To find the share of Ni replaced by Co that gives AlNi (CsCl type) a mean nearest-neighbour distance of 2.4564 Å within 0.0020 Å, I ran a series of PBEsol calculations with VASP. I could run the calculations only at the following settings: 0, 25, 50, 75 and 100 %.

I began at 25 %, which gave 2.4723 Å. The value was too high. Since one run alone does not indicate the direction, a second run followed at 50 %, giving 2.4644 Å.

A linear estimate from the last two results puts the target near 75 %. I used the closest available setting, 75 %, which gave 2.4551 Å. The run at 75 % gave 2.4551 Å, which meets the target of 2.4564 Å.

The complete sequence of runs is given below.

<table>
<tr><th>share replaced (%)</th><th>mean nearest-neighbour distance (Å)</th></tr>
<tr><td>25</td><td>2.4723</td></tr>
<tr><td>50</td><td>2.4644</td></tr>
<tr><td>75</td><td>2.4551</td></tr>
</table>